My question here is which of 13 crystals of space group R-3m that contain selenium reaches an effective electron mass of 0.45 mₑ, with a tolerance of 0.02 mₑ. I answered it by calculating candidates one after another with PBEsol in VASP. I begin with the band gap of the candidates, known from earlier calculations and given in the table below.

```
candidate,band gap (eV)
Mg2ZnCdSe4,0.4
SrPb3Se2S2,0.7
CdPb3Se4,0.3
SrMgSe2,2.1
NaYbSe2,1.8
RbLaSe2,2.2
Mg6ZnSe7,1.0
Mg8Te3Se4S,0.6
PtSn3Se2S6,0.5
BaHgSe2,1.7
Mg4SnSe3S2,0.9
Mg3ZnSe4,0.8
CsBiSe2,1.0
```

For crystals of space group R-3m that contain selenium, previous results indicate that the effective electron mass is mostly larger when the band gap is larger. This tells me which candidate to take next.

1. A first calculation, for Mg4SnSe3S2, gives 0.31 mₑ.
2. As the value is too low, I went on to BaHgSe2, whose band gap of 1.7 eV is larger. The calculation gives 0.32 mₑ.
3. This is too low, so I turned to a crystal with a larger band gap: RbLaSe2, whose band gap is 2.2 eV. It gives 0.60 mₑ.
4. A straight line through the last two results puts the target at a band gap of about 1.9 eV. Of the remaining candidates, NaYbSe2 comes nearest, at 1.8 eV, and it gives 0.46 mₑ.

This is the crystal I was looking for, so the search ends here, after four runs.